# Finding a crystal with a specified minimum optical phonon frequency among crystals of space group R3m

The search is for a crystal among 11 crystals of space group R3m whose minimum optical phonon frequency is 33 cm⁻¹ within 2 cm⁻¹. Calculations with PBEsol in the unnamed plane-wave code are done for one candidate at a time.

The following table lists the mean atomic mass of the candidates, which is known beforehand.

| candidate | mean atomic mass (u) |
|---|---|
| AlGa2In2As5 | 77 |
| GaN | 42 |
| Hg5TeSeS3 | 131 |
| Al4SbAs2P | 51 |
| B5SbAsP3 | 34 |
| In4SbAsP2 | 90 |
| AlB3As2P2 | 34 |
| Al2Ga3As5 | 64 |
| GeSn4Te2S3 | 90 |
| Sr2CdPt | 121 |
| ZrSn2N4 | 55 |

Earlier results for crystals of space group R3m indicate that those with a higher mean atomic mass mostly have a lower minimum optical phonon frequency, and the choice was guided by this. The search begins with Al4SbAs2P. Its minimum optical phonon frequency comes out as 47 cm⁻¹. To bring the result down, Al2Ga3As5 was tried, having a higher mean atomic mass of 64 u. It gives 43 cm⁻¹. This is too high, so a crystal with a higher mean atomic mass is taken next: AlGa2In2As5, with a mean atomic mass of 77 u. It gives 34 cm⁻¹. With the target of 33 cm⁻¹ matched within tolerance, the search ends at this crystal after three runs.